At which biaxial strain in the (100) plane does the band gap of MgZnH4O4 (P2/m) come to 2.804 eV, within 0.010 eV? Calculations with PBE+D4, performed in CP2K, are used to answer this. Only the following settings can be evaluated: -2.4, -1.2, 0, +1.2 and +2.4 %.

An initial run is made at 0 % and gives 2.938 eV.

With the value too high and only one run available, the correct direction is unknown. A run at +2.4 % gives 2.803 eV.

The result agrees with the target of 2.804 eV within the tolerance, so no further runs are needed.

If interpolated between the runs, exactly 2.804 eV would correspond to approximately +2.38 %.